## Finding the thickness of a film with (11-20) faces at which MoC (WC type) reaches a target mean nearest-neighbour distance

The mean nearest-neighbour distance of MoC (WC type) is to be brought to 2.1282 Å, within 0.0020 Å, by choosing the thickness of a film with (11-20) faces. The calculations use GPAW with PBE. Calculations can be done at 5.8, 7.3, 8.7 and 10.2 Å and at no other setting.

The first run, at 5.8 Å, gives 2.0910 Å. A value that is too low at the outermost setting leaves a single direction open. The search therefore continues with 8.7 Å and obtains 2.1277 Å. With this value the target of 2.1282 Å is met, and no further run is needed.